Aim: among 12 crystals that contain yttrium, find one with a formation energy of −3.0522 eV/atom, within 0.1000 eV/atom. Candidates are calculated one by one with MACE-MPA-0 in MACE. From earlier calculations, the candidates have the following mean nearest-neighbour distances:

| candidate | structure | mean nearest-neighbour distance (Å) |
|---|---|---|
| Y3Zn2Cu | P4/mmm | 3.0560 |
| YHO2 | Pmn2_1 | 1.4917 |
| YHg | CsCl type | 3.2295 |
| LuYIn2O6 | Imm2 | 2.1518 |
| Lu3YZr4Hf8 | P-6m2 | 3.1720 |
| YScGaN3 | Imm2 | 2.2110 |
| LaYMgO4 | I4mm | 2.0917 |
| YAlAs2 | P3m1 | 2.5451 |
| Y2InTl5 | I4/mmm | 3.3595 |
| Ba2YNbO6 | P4/mmm | 2.2504 |
| LaLu2YO6 | R32 | 2.2008 |
| YSc3In2N6 | C2/m | 2.2891 |

Since a larger mean nearest-neighbour distance has mostly meant a higher formation energy for crystals that contain yttrium in earlier results, the next candidate is picked by its mean nearest-neighbour distance.

First up is LaLu2YO6, at −3.6488 eV/atom.

To go up, the next choice is YAlAs2, whose mean nearest-neighbour distance of 2.5451 Å is larger. It gives −0.6279 eV/atom.

The linear estimate from the last two results is a mean nearest-neighbour distance of about 2.2688 Å. The closest remaining candidate is Ba2YNbO6, at 2.2504 Å: −3.0827 eV/atom.

That matches the target of −3.0522 eV/atom, so this is the crystal sought, found after three runs.